The goal is a density of 3.92 g/cm³ for CsNiCl3 (P6_3/mmc), within 0.01 g/cm³. We vary the strain along [0001] under uniaxial stress and calculate each setting with PBEsol in VASP. We pick the answer from -1.2, 0, +1.2 and +2.4 %, because those are the only settings we can run.

At 0 %, the first calculation yields 3.89 g/cm³.

So far the result is too low. We know that stretching a crystal usually lowers its density, so the next run uses -1.2 % and gives 3.92 g/cm³.

This lies within the tolerance, so the search stops here after two runs.